The question here is which of 14 crystals of space group Pmm2 has a maximum zone-centre phonon frequency without LO shift of 703.7 cm⁻¹, within 7.0 cm⁻¹. The maximum zone-centre phonon frequency without LO shift was calculated with GFN1-xTB in tblite, for one candidate at a time. From earlier calculations, the volume per atom of each candidate is known. We list these values here.

```
candidate   volume per atom (Å³)
Ga4SbAs2P                 24.743
Al2InAuP4                 22.582
VWMo2S8                   16.788
Si7Sn                     22.950
Ge5Sn7                    29.222
NbWMo2Se8                 18.925
Ga4SbAsP2                 24.297
TaWMo2Se8                 19.074
Si5Ge2SnC4                14.742
TaW2MoS8                  16.977
Si2GeSn                   24.665
NbW2MoS8                  16.990
VW2MoS8                   16.683
SiGe2Sn                   25.543
```

Earlier results for crystals of space group Pmm2 show that those with a larger volume per atom mostly have a lower maximum zone-centre phonon frequency without LO shift. We use this to guide the choice of candidates. The first candidate is Si2GeSn, whose maximum zone-centre phonon frequency without LO shift comes out as 457.6 cm⁻¹. Too low a value calls for a smaller volume per atom. The next candidate is Si5Ge2SnC4, at 14.742 Å³, and it gives 703.1 cm⁻¹. This crystal therefore meets the requirement, and no further candidates need to be calculated.